Task: find the share of N replaced by Si that brings the lattice parameter c of ScAl3N4 (Pm) to 5.90 Å (tolerance 0.01 Å). Method: PBEsol, program: Quantum ESPRESSO 7.5. Only the following settings are available for calculation: 0, 6.25, 12.5 and 25 %.

Starting at 12.5 % gives 5.78 Å. The value lies below the target. With only one run, the direction is unknown, so 0 % is tried next. It yields 5.61 Å. From the last two runs, a straight line puts the target near 21.3 %. Taking the closest setting, 25 %, gives 5.89 Å. The tolerance is met, so no further run is needed.